### Adjusting pressure to reach a target band gap for ZnIn2Te4 (I-4)

This search looks for the pressure at which the band gap of ZnIn2Te4 (I-4) equals 1.552 eV within 0.010 eV. Each run is an HSE06@PBE calculation in GPAW 26.7.0. The geometries come from a prior relaxation carried out with PBEsol. The workflow only runs at a fixed set of settings, so I can choose among 0, 1.5, 3 and 6 GPa and no other values.

I start at 0 GPa, which gives 1.583 eV. Because the first run, at the end of the range, gave a value that was too high, I could only move in one direction. I chose 1.5 GPa and obtained 1.556 eV. With 1.556 eV at 1.5 GPa, the target of 1.552 eV is reached within tolerance after two runs.